Calculations with PBEsol, carried out in Quantum ESPRESSO, are used to find the share of N replaced by O that brings the lattice parameter c of Al2Ga3N5 (Cm) to 7.7025 Å, within 0.0100 Å. Of all possible settings, only 0, 6.67, 10 and 20 % are covered by calculations.

A first calculation at 10 % returns 7.7578 Å. The result exceeds the target. To find the direction, a second run follows at 0 % and yields 7.7095 Å. With that, the result lies within the tolerance, and the search stops after two runs.